Which of 11 crystals that contain calcium has a minimum direct gap of 4.8 eV, within 0.2 eV? To find out, we calculate the minimum direct gap with PW91 in GPAW 26.7.0, one candidate at a time. Keep in mind that a different method, PBEsol, was used to relax the crystal structures before these calculations were done. We do not need to calculate the mean atomic mass, because it is already known for all candidates, and the table lists it.

| candidate | mean atomic mass (u) |
|---|---|
| CaGaTlN2 (Cm) | 68.4 |
| CaZnCd2O4 (P3m1) | 49.3 |
| Ca2ZrTiO6 (P4/mmm) | 31.5 |
| CaZnCd2O4 (Amm2) | 49.3 |
| SrCaF4 (R-3m) | 33.9 |
| CaHfO3 (cubic perovskite) | 53.3 |
| Ca2Mg2OF6 (Pmmn) | 23.5 |
| CaHf2PbO6 (P4/mmm) | 70.0 |
| CaInTlN2 (Cm) | 77.5 |
| CaTi2PbO6 (P4/mmm) | 43.9 |
| CaAl2S4 (I-4) | 31.8 |

Our choice was guided by earlier results for crystals that contain calcium, which show that those with a higher mean atomic mass mostly have a smaller minimum direct gap.

The first candidate is CaHfO3, and its minimum direct gap comes out as 4.0 eV. The result is below the target. Following the rule of thumb, we turn to a lower mean atomic mass and try CaZnCd2O4 (P3m1) (49.3 u), which gives 0.5 eV. Against the rule of thumb, CaZnCd2O4 (P3m1) takes us further from the target. The mean atomic mass is clearly not the whole story, but the search goes on. We need to bring the value up, so the next crystal should have a lower mean atomic mass. We pick Ca2Mg2OF6 (23.5 u) and get 4.8 eV. This crystal fulfils the target of 4.8 eV. It is the one we were looking for, found after three runs.